The aim is to find the biaxial strain in the (0001) plane at which the mean nearest-neighbour distance of Y2C (R-3m) reaches 2.426 Å, within 0.002 Å. Calculations with PBEsol in VASP 6.6.1 answer this. Runs could be carried out at -3, -2, -1 and 0 % and at no other setting.

The search begins at −1 %, which gives 2.439 Å.

The value obtained so far was too high. It is known that stretching a crystal usually moves its atoms apart. The next run therefore used −2 %, on the side this points to. It gave 2.425 Å.

With this result, the target of 2.426 Å is met within the tolerance. The search is complete.

Interpolation between the calculated points gives about −1.93 % for exactly 2.426 Å.